This search uses PET-MAD-S 1.6+D3(BJ) in UPET to find out at which biaxial strain in the (001) plane the maximum zone-centre phonon frequency without LO shift of RbI (CsCl type) comes to 76.22 cm⁻¹, within 0.60 cm⁻¹. For this, the options are -2, -1, 0, +1 and +2 %, with nothing outside that list.

The search opens with a run at 0 %. The result is 69.47 cm⁻¹. The value is too low so far. One run is not enough to tell which direction helps, so we try −2 % next, which gives 76.31 cm⁻¹. This is close enough to 76.22 cm⁻¹, and the search ends. For exactly 76.22 cm⁻¹, interpolating between the runs gives a setting of about −1.97 %.